### Adjustment of the Fermi velocity of NiSi (Pmmn) by variation of strain along [100] under uniaxial stress

Calculations with LDA (VWN) in FLEUR were used to establish at which strain along [100] under uniaxial stress the Fermi velocity of NiSi (Pmmn) comes to 5.901 ×10⁵ m/s, with a tolerance of 0.002 ×10⁵ m/s. The crystal structures used here had previously been relaxed with r2SCAN. Of all conceivable settings, runs are possible only at -2.25, -1.5, -0.75 and 0 %.

Starting at -1.5 % gave 5.869 ×10⁵ m/s. As the result lies below the target and the trend is not yet known, a second point was calculated at -0.75 %, with the result 5.895 ×10⁵ m/s. Since the target was approached but not reached, the setting was taken further to 0 %, where 5.900 ×10⁵ m/s was obtained. This lies within the tolerance, and the search was completed.